Among 12 crystals with the antifluorite structure, we look for a crystal whose Fermi velocity equals 8.9 ×10⁵ m/s within 0.4 ×10⁵ m/s. Each candidate is calculated in turn with WC in Elk. Before these calculations, the crystal structures are relaxed with PBEsol. For every candidate, the mean atomic mass is already known and appears in the following table.

| candidate | mean atomic mass (u) |
|---|---|
| Al2Ru | 51.7 |
| Ga2Pt | 111.5 |
| Ti2Co | 51.6 |
| Al2Ni | 37.6 |
| In2Au | 142.2 |
| Al2Cu | 39.2 |
| V2Ni | 53.5 |
| Fe2Ni | 56.8 |
| Ga2Au | 112.1 |
| Al2Au | 83.6 |
| Al2Pt | 83.0 |
| In2Pt | 141.6 |

The choice follows a trend from earlier results for crystals with the antifluorite structure: those with a higher mean atomic mass mostly show a higher Fermi velocity. We start with Al2Cu, whose Fermi velocity comes out at 11.4 ×10⁵ m/s. To bring the value down, we select Al2Ni, whose mean atomic mass of 37.6 u is lower, and obtain 8.9 ×10⁵ m/s. The result identifies this crystal as the one sought.